Control of the maximum zone-centre phonon frequency without LO shift of ScRu (CsCl type) by the pressure

The task is to find the pressure at which ScRu (CsCl type) has a maximum zone-centre phonon frequency without LO shift of 228.9 cm⁻¹, within 2.0 cm⁻¹, using PBE in CP2K 2026.2. Calculations are available only at the following settings: 0, 4, 8, 12 and 16 GPa.

The search begins at 0 GPa, with a result of 209.3 cm⁻¹. A value that is too low at an extreme setting leaves one direction open. The search moves to 8 GPa, which gives 228.1 cm⁻¹. The result meets the target of 228.9 cm⁻¹ within the tolerance, so no further run is needed. The search took two runs.